Adjustment of biaxial strain in the (11-20) plane to meet a minimum direct gap specification for Ge3TeSeS (P3m1)

The task is to locate the biaxial strain in the (11-20) plane at which Ge3TeSeS (P3m1) reaches a minimum direct gap of 0.799 eV, with a tolerance of 0.020 eV. Calculations were done with GLLB-SC in GPAW 26.7.0. The crystal structures had been relaxed with PBE before these calculations. Only the following settings can be checked: -2.25, -1.5, -0.75 and 0 %.

First, at 0 %: 0.982 eV. Too high at the extreme setting means every candidate left lies on one side of it. The next run uses −0.75 % and returns 0.930 eV. The next setting comes from a straight line through the last two runs, which hits the target at roughly −2.64 %. Nearest available is −2.25 %, with 0.761 eV. Next, −1.5 %, between −2.25 % and −0.75 %, where the target must lie. It returns 0.845 eV. No available setting meets the target. Neighbours −2.25 % and −1.5 % bracket 0.799 eV, yet both miss the tolerance. Closest: −2.25 %, at 0.761 eV. Linear interpolation puts the target at about −1.91 %.